The aim of this series of runs is to find the biaxial strain in the (010) plane at which the mean nearest-neighbour distance of Hf5SnN6 (C2/m) reaches 2.2344 Å, within 0.0005 Å. Each run is a PBEsol calculation in VASP. Calculations in this data set can be run only at -2.4, -1.2, 0, +1.2 and +2.4 %, and no intermediate settings are available.

The first run, at 0 %, gives 2.2307 Å.

The result up to here was too low. Given that stretching a crystal usually moves its atoms apart, the appropriate next setting was +2.4 %, and it gave 2.2372 Å.

According to a linear estimate based on the last two runs, the target is reached at about +1.4 %. The nearest available setting is +1.2 %, where the result is 2.2341 Å.

The result falls within the tolerance around the target 2.2344 Å, which ended the search after three runs.